At which share of Se replaced by Te does the formation energy of PdSbSe (P2_13) reach -0.394 eV/atom, within 0.003 eV/atom? Calculations with r2SCAN in VASP answer this. The choice is limited to 0, 25, 50, 75 and 100 %, since runs are possible only there.

The first run, at 50 %, gives -0.405 eV/atom. A second run is needed to find the direction, as the value is too low. At 75 % it gives -0.392 eV/atom. The search therefore ends, since the result is within the tolerance. Between the runs, exactly -0.394 eV/atom corresponds to about 71.2 %.